Using PET-MAD-S 1.6 in UPET, we calculate the substitution energy of candidates from a set of 12 gold-doped crystals, one at a time, until one lies within 0.100 eV of 2.248 eV. Earlier calculations give the distance to the site's neighbours for each of the candidates, as listed below.

| candidate | crystal structure | defect | mean distance to neighbours (Å) |
|---|---|---|---|
| CuAg4PdSn2 | Pm | Au-doped, cell of 32 atoms | 2.9603 |
| CaMgHf2P4 | P4/mmm | Au-doped, cell of 64 atoms | 2.5957 |
| HgCdSe2 | P3m1 | Au-doped, cell of 36 atoms | 2.5964 |
| Ge2SnTe2Se | Cm | Au-doped, cell of 24 atoms | 3.0490 |
| WMo7 | Im-3m | Au-doped, cell of 32 atoms | 2.7899 |
| Ca2Mg3In | R-3m | Au-doped, cell of 24 atoms | 2.9612 |
| Cd | hcp | Au-doped, cell of 36 atoms | 3.0935 |
| ZnCdO2 | R-3m | Au-doped, cell of 28 atoms | 2.2637 |
| Ag | fcc | Au-doped, cell of 27 atoms | 2.9179 |
| Cu2ZnSnS4 | I-4 | Au-doped, cell of 32 atoms | 2.4425 |
| Cu | fcc | Au-doped, cell of 27 atoms | 2.6025 |
| ZrCdCu2 | Heusler | Au-doped, cell of 32 atoms | 2.8313 |

The choice is guided by what earlier results show for gold-doped crystals: where the distance to the site's neighbours is larger, the substitution energy is mostly lower.

1. Our first candidate, Au-doped ZrCdCu2, gives a substitution energy of −0.426 eV.
2. Too low. We pick Au-doped ZnCdO2, whose distance to the site's neighbours is smaller at 2.2637 Å, and obtain 3.388 eV.
3. Drawing a straight line through the last two points, we expect the target near a distance to the site's neighbours of 2.4334 Å. We pick Au-doped Cu2ZnSnS4 (2.4425 Å), the nearest remaining, and get 2.199 eV.

This crystal meets the target of 2.248 eV within the tolerance, so we stop after three runs.